This search looks for a Fermi velocity of 5.481 ×10⁵ m/s, within 0.300 ×10⁵ m/s, among 14 crystals that contain silicon, calculating one candidate at a time with PW91 in GPAW.

For each candidate, the volume per atom from earlier calculations is as follows:

```
candidate     structure  volume per atom (Å³)
TaSi               Cmmm                15.901
NiSi          CsCl type                11.511
TaNi2Si            P4mm                12.921
Si3C                R3m                14.888
NiSi2          fluorite                13.530
NbSiGeC             R3m                17.092
TaSiGeC             R3m                17.036
RuSi2          fluorite                15.376
Si3Sn             Fm-3m                18.384
NiPdSi     half-Heusler                14.223
CoSi          CsCl type                10.922
TiSi              I-4m2                16.028
Si2Sn            I4/mmm                19.916
GaSi              I-4m2                17.510
```

Earlier results for crystals that contain silicon show that a larger volume per atom mostly goes with a higher Fermi velocity. This guides the choice.

First calculated is TiSi: 3.822 ×10⁵ m/s. The value falls short of the target, which points to a larger volume per atom. GaSi, with 17.510 Å³, gives 11.190 ×10⁵ m/s. Above the target. Next is TaSiGeC, whose volume per atom is smaller at 17.036 Å³, giving 5.404 ×10⁵ m/s. The search ends here. This crystal meets the target of 5.481 ×10⁵ m/s.